Here is how I searched the 12 crystals that contain boron for one with a band gap of 4.57 eV, to within 0.10 eV. Each band gap was calculated separately with BLYP in SIESTA. I should add that the structures used here had already been relaxed with PBE. The mean atomic mass was known beforehand for all candidates, and I have listed it in the table below.

| candidate | mean atomic mass (u) |
|---|---|
| GaBO3 (R-3c) | 25.71 |
| FeB (Pnma) | 33.33 |
| Y3In2BN6 (P4mm) | 49.27 |
| B4P3N (R3m) | 18.77 |
| Al3BN4 (Pm) | 18.47 |
| ScGa2BN4 (Pm) | 31.41 |
| BP (rock salt) | 20.89 |
| BP (zinc blende) | 20.89 |
| ScIn2BN4 (Pm) | 42.68 |
| In3B5N8 (C2) | 31.91 |
| Sc4InB2N7 (Cm) | 29.59 |
| Al3B5N8 (C2) | 15.44 |

For crystals that contain boron, earlier results show the mean atomic mass and band gap mostly move in opposite directions: where the mean atomic mass is higher, the band gap is mostly smaller. That guided the choice. I started with Y3In2BN6, whose band gap came out at 0.00 eV. This was too low, which called for a lower mean atomic mass. I chose Al3BN4 at 18.47 u, and the result was 4.51 eV. This is therefore the crystal the search was meant to find, reached after two runs.